Which pressure gives Al2CoRu (P4/mmm) a density of 7.39 g/cm³, to within 0.01 g/cm³? Calculations with r2SCAN in VASP 6.6.1 are used to find out. Consider only 0, 3, 6 and 9 GPa, since runs at any other setting are not possible here.

Start with 3 GPa. The result is 7.30 g/cm³. The current result is too low. It is known that pressure raises the density. The search therefore moves to 9 GPa, which gives 7.49 g/cm³. A linear estimate based on the last two runs gives about 5.8 GPa. At 6 GPa, the nearest available setting, the result is 7.40 g/cm³. The value is accepted. In total, three runs were made.

The runs described above are listed below in the order in which they were made.

\begin{tabular}{lr}
\hline
pressure (GPa) & density (g/cm³) \\
\hline
3 & 7.30 \\
9 & 7.49 \\
6 & 7.40 \\
\hline
\end{tabular}